Which of 14 crystals of two elements has a bulk modulus of 226 GPa, within 6 GPa? The bulk modulus is calculated with LDA in the unnamed code, one candidate at a time.

The volume per atom of every candidate is known from previous calculations. Here they are.

| candidate | structure | volume per atom (Å³) |
|---|---|---|
| Ti3Al | P-6m2 | 16.05 |
| HfRu | CsCl type | 16.11 |
| YSe | rock salt | 22.46 |
| Mo2C | P-3m1 | 12.07 |
| SrO | P6_3/mmc | 19.19 |
| AlN | P6_3/mmc | 9.53 |
| Zr2Ir | I4/mcm | 19.19 |
| GaP | R-3m | 19.64 |
| GaSb | Immm | 22.12 |
| Nb2O5 | C2/m | 13.56 |
| TeO2 | P2_12_12_1 | 13.97 |
| TiSi | Cmmm | 13.76 |
| TiSi2 | Fddd | 13.49 |
| YAu | CsCl type | 21.70 |

For crystals of two elements, the volume per atom and the bulk modulus tend to move in opposite directions. Earlier results show that a larger volume per atom mostly means a lower bulk modulus. The search follows that hint.

We start with TiSi2. The calculation gives 158 GPa. The result is too low. The next pick is AlN, with a smaller volume per atom of 9.53 Å³. It returns 223 GPa. This crystal is the one the search was looking for.